Setting the density of GeBi2Sb2Te7 (P3m1) by biaxial strain in the (0001) plane

For GeBi2Sb2Te7 (P3m1), which biaxial strain in the (0001) plane gives a density of 6.919 g/cm³ within 0.006 g/cm³? Calculations with rev-vdW-DF2 in VASP 6.6.1 answer this. Results can be obtained only for 0, +0.5, +1 and +1.5 %.

Run 1 at +1.5 % gives 6.843 g/cm³. It is known that stretching a crystal usually lowers its density. The value is too low, so +1 % is the next setting. It gives 6.870 g/cm³. A linear estimate puts the target near +0.09 %. The run at 0 %, the nearest available, gives 6.931 g/cm³. Bracket: 0 % to +1 %. Next setting inside the bracket: +0.5 %. Result: 6.901 g/cm³. No setting meets the tolerance. The target 6.919 g/cm³ lies between the results for 0 % and +0.5 %, two neighbouring settings. Neither is close enough. The nearest is 0 %, with 6.931 g/cm³. A straight line between the two results reaches the target at about +0.20 %.

Table of all runs, in the order performed:

```
strain (%)  density (g/cm³)
1.5                   6.843
1                     6.870
0                     6.931
0.5                   6.901
```